Crystals of space group Cm screened for a wanted formation energy

The aim was to find, among 9 crystals of space group Cm, a crystal with a formation energy of −0.303 eV/atom within 0.070 eV/atom. Calculations used PBE+D3 in CP2K, one candidate after another.

The table below lists the mean nearest-neighbour distance of each candidate from earlier calculations.

| candidate | mean nearest-neighbour distance (Å) |
|---|---|
| Bi3SbTe3Se3 | 2.9521 |
| AlGa2InO6 | 1.8973 |
| Sb4Te3Se2S | 2.9263 |
| Bi4TeSe2S3 | 2.8666 |
| AlGa2InS6 | 2.3746 |
| Al4Sb3P | 2.5288 |
| Al3In5Sb4As2P2 | 2.5741 |
| Ca4B3SbO10 | 1.6743 |
| AlGa2InSe6 | 2.5205 |

Among crystals of space group Cm, a larger mean nearest-neighbour distance mostly goes with a higher formation energy, according to earlier results. This trend guided the search.

We began with AlGa2InO6, which gives −1.965 eV/atom.

The result falls short of the target. Bi4TeSe2S3, with its larger mean nearest-neighbour distance of 2.8666 Å, gives −0.353 eV/atom.

The result lies within the tolerance. This crystal is the one sought for a target of −0.303 eV/atom, found after two runs.